Calculations with PET-OMAD-S, carried out in UPET, are used to find the strain along [001] under uniaxial stress that brings the volume per atom of Cd3Pt3Sn2 (Pm) to 19.146 Å³, within 0.010 Å³. The data cover the settings 0, +1, +2 and +3 % and no others.

A first calculation at 0 % returns 18.951 Å³. Given that stretching a crystal usually gives it more volume, and that the present result is too low, the search continues with +2 %. The value there is 19.077 Å³. A straight line through the last two runs reaches the target at about +3.1 %. The nearest available setting is +3 %, which gives 19.142 Å³. The search is complete after three runs, since the result lies within the tolerance.